The task is to find the pressure at which Hf3Ti2Nb2C7 (Imm2) has a lattice parameter b of 4.515 Å, to within 0.005 Å. The calculations use PET-MAD-S 1.6 in UPET. Our choice is restricted to 0, 5, 10 and 20 GPa, because these are the only settings at which a run can be done.

The starting run at 20 GPa comes out at 4.409 Å. The current value is too low, and since pressure usually shortens the lattice parameters, we choose 10 GPa for the next run. It yields 4.456 Å. A linear estimate from the last two runs puts the target near −2.6 GPa. We run at 0 GPa, the closest available setting, and get 4.512 Å. That is within the tolerance, and the search ends here.